The aim was to find the pressure at which the volume per atom of Nb3P (I-42m) reached 15.4 Å³ within 0.1 Å³. This was determined from PBEsol calculations in the unnamed plane-wave code. The grid of settings comprised 0, 5, 10 and 20 GPa only.

At 0 GPa, the initial calculation yielded 16.1 Å³. The run so far had given a value that was too high. The next setting, 10 GPa, was taken on the side indicated because pressure lowers the volume per atom. It yielded 15.4 Å³. With this result inside the tolerance, the search ended.